At what pressure does NbWMoSi6 (Imm2) reach a density of 7.38 g/cm³, to within 0.01 g/cm³? To find out, we run r2SCAN calculations in VASP 6.6.1 at several settings. Only the following settings are available for runs: 0, 2, 4 and 8 GPa.

The first run, at 0 GPa, gives 7.24 g/cm³.

The result so far is too low. Since pressure raises the density, the next run moves to 4 GPa, which gives 7.38 g/cm³.

That is close enough to 7.38 g/cm³, and the search ends after two runs.